The task is to find, among 13 crystals that contain selenium, a crystal with a band gap of 1.773 eV, within 0.090 eV. Each candidate is calculated in turn with mBJ in VASP 6.6.1. Before these calculations, all structures had been relaxed with PBE.

Below, each candidate is listed with its mean atomic mass, which we already know.

| candidate | mean atomic mass (u) |
|---|---|
| Al2Au2TeSe3 (C2) | 102 |
| InTlCu2Se4 (I-4) | 95 |
| Mg6Te2SeS3 (P31m) | 48 |
| SrSe (rock salt) | 83 |
| Pb4SeS3 (Pmmm) | 125 |
| InAgSeS (I2_12_12_1) | 83 |
| Na4SeSO8 (F222) | 24 |
| Li3PSe2S2 (Fmm2) | 34 |
| Pb4SeS3 (P2/c) | 125 |
| Pb4TeSeS2 (P2/m) | 137 |
| Zn4SeS3 (Amm2) | 55 |
| Zn3HgSe4 (P3m1) | 89 |
| Zn5Te3Se2 (R3m) | 87 |

Earlier results give us a hint for crystals that contain selenium. Those whose mean atomic mass is higher mostly have a band gap that is smaller, so we pick candidates with that in mind.

We start with Pb4TeSeS2, whose band gap comes out as 0.908 eV.

The value falls short, so we look for a lower mean atomic mass. Pb4SeS3 (Pmmm) has 125 u and gives 1.109 eV.

We need to go up, so we try a lower mean atomic mass: Al2Au2TeSe3 at 102 u, which gives 1.500 eV.

From a straight line through the last two points, the target should sit at a mean atomic mass of about 86 u. Zn5Te3Se2, at 87 u, is the closest one left and gives 1.768 eV.

That lies close enough to 1.773 eV, so this is the crystal the search was meant to find.